For GaAlN2 (P3m1), the share of Al replaced by In is varied until the Young's modulus is 269.5 GPa within 6.0 GPa. All runs use r2SCAN in the unnamed plane-wave code. Runs are possible only at the following settings: 0, 33.3, 66.7 and 100 %.

The first run, at 0 %, gives 306.3 GPa. Run one, at the limit of the range, gave too high a value, which leaves the settings on one side. Of these, 66.7 % is next and yields 232.7 GPa. The last two runs, joined by a straight line, put the target at about 33 %. The run at 33.3 %, nearest available, gives 272.0 GPa. That is close enough to the target, so the search stops here.